Here the search is over 13 crystals that contain strontium for a mean nearest-neighbour distance of 2.126 Å, allowing 0.030 Å. The calculations are done one at a time with PBEsol in VASP.

Here is the mean atomic mass of every candidate, which is already available.

| candidate | structure | mean atomic mass (u) |
|---|---|---|
| SrCaMn2O6 | Fm-3m | 33.36 |
| Sr3CaAs2H2 | Fmmm | 56.85 |
| SrGaCO2 | P4/mmm | 40.27 |
| Sr2InTlCd4 | R-3m | 118.01 |
| SrTi2SnO6 | P4mm | 39.81 |
| BaSrZr2O6 | Pmma | 50.34 |
| SrLaGa8 | C2/m | 78.43 |
| Sr2VGaO6 | P4/mmm | 39.19 |
| SrHfRu2O6 | Fm-3m | 56.42 |
| Sr3Fe2Br2O5 | I4/mmm | 51.20 |
| BaSrScTaO6 | P4/nmm | 54.69 |
| SrLa2Hf3O9 | P-3m1 | 69.66 |
| SrCaTi2O6 | Amm2 | 31.94 |

Among crystals that contain strontium, the earlier results show a trend: a higher mean atomic mass mostly comes with a larger mean nearest-neighbour distance. This tells us where to look.

Starting with SrTi2SnO6, the calculated mean nearest-neighbour distance is 2.013 Å. Since the result is too low, I moved to a crystal with a higher mean atomic mass, namely Sr3Fe2Br2O5 (51.20 u), which gives 2.284 Å. A straight line through the last two results puts the target at a mean atomic mass of about 44.56 u. Of the remaining candidates, SrGaCO2 is closest, at 40.27 u, and it gives 2.143 Å. So this is the one, and the search ends after three runs.